This search looks for the biaxial strain in the (010) plane that brings the minimum direct gap of AlPO4 (P2_1) to 5.44 eV. A deviation of up to 0.01 eV is accepted. All runs use PBE in VASP. Calculations could be carried out at -3, -1.5, 0, +1.5 and +3 % and at no other settings.

At −3 %, the calculation yields 5.61 eV. Since the first setting lies at one end of the range, a result that is too high leaves only one side open. The search moves to −1.5 %. This run gives 5.55 eV. By a linear estimate, the target lies at roughly +1.2 %. The run is made at +1.5 %, the nearest available setting. It returns 5.44 eV. This value meets the target of 5.44 eV within the tolerance. The search is complete.